### Finding the biaxial strain in the (010) plane that gives W3MoS8 (Pmm2) a target volume per atom

Which biaxial strain in the (010) plane gives W3MoS8 (Pmm2) a volume per atom of 17.19 Å³, within 0.02 Å³? We address this with PET-OMat-S+D3(BJ) calculations in UPET 0.3.1. Calculations are available only at -1.5, -1, -0.5 and 0 %.

At 0 %, the first calculation yields 17.60 Å³. The result to date is too high. The next step follows from the fact that stretching a crystal usually gives it more volume. Setting -0.5 % gives 17.47 Å³. The last two runs define a straight line. This line meets the target at about -1.58 %. We use -1.5 %, the nearest available setting, and obtain 17.20 Å³. It matches 17.19 Å³ within the tolerance. The search ends after three runs.